### Which biaxial strain in the (001) plane gives ZrHfO4 (I4_1/a) the in-plane stress we want?

At which biaxial strain in the (001) plane does the in-plane stress of ZrHfO4 (I4_1/a) reach 3.089 GPa, within 0.600 GPa? I answer this with r2SCAN calculations in VASP 6.6.1. Keep in mind that the calculations cover just -1, -0.5, +0.5 and +1 %. Values in between were not computed.

I begin with −1 %, which yields −6.244 GPa. With the value too low, I look at what we know: more stretching needs more tensile stress. This points me to +0.5 %, and that run gives 2.955 GPa. That is within the tolerance, which ends the search.